Among 15 crystals that contain sodium, I search for a formation energy of -1.678 eV/atom within 0.090 eV/atom, using PBEsol in VASP 6.6.1 for one candidate after another.

For each candidate, the volume per atom is available from earlier calculations:

| candidate | volume per atom (Å³) |
|---|---|
| NaLaTiNbO6 (F-43m) | 12.1 |
| Na3Cr3GeO8 (P2/m) | 10.7 |
| Na5In3O4 (Pm) | 19.0 |
| NaZr2BiO6 (P4mm) | 14.2 |
| KNaSe (P4/nmm) | 31.0 |
| RbNaLi2Se4 (P-6m2) | 25.0 |
| CsNaF2 (P4/mmm) | 21.6 |
| Na2MnO2 (P-3m1) | 14.2 |
| NaAsCO (R3m) | 29.8 |
| NaSn2BiO6 (Cmm2) | 13.4 |
| Na2F (CdI2 type) | 19.5 |
| KNaNb2O6 (P4/mmm) | 12.5 |
| NaLiCdSiO4 (Pmm2) | 10.9 |
| Na3LiBr4 (Pm-3m) | 24.7 |
| NaH2IO2 (Cmcm) | 14.2 |

I chose candidates with this in mind: among crystals that contain sodium, earlier results show that the formation energy is mostly higher where the volume per atom is larger.

For Na3Cr3GeO8, the first candidate, I get -1.954 eV/atom. That is too low, so I take a crystal with a larger volume per atom next: KNaNb2O6, with 12.5 Å³. It gives -2.612 eV/atom. Contrary to the rule of thumb, KNaNb2O6 took the value further from the target. The volume per atom clearly does not decide everything, and I go on. Since the value is below the target, I choose Na2F, whose volume per atom is larger at 19.5 Å³. Its result is -1.715 eV/atom. This crystal meets the target of -1.678 eV/atom, which ends the search.